Using PBEsol in GPAW, we look for the biaxial strain in the (001) plane that brings the mean nearest-neighbour distance of WMoSi2Ge2 (Cm) to 2.584 Å, within 0.002 Å. We can run calculations at -2, -1, 0, +1 and +2 % and at no other settings.

A first calculation at 0 % yields 2.614 Å. The current value is too high. It is known that stretching a crystal usually moves its atoms apart, so -1 % is the sensible next step. The run at -1 % gives 2.601 Å.

On a straight line through the two most recent points, the target would be met at about -2.3 %. The closest available setting, -2 %, gives 2.584 Å. This meets the target of 2.584 Å within the tolerance, so no further runs are needed.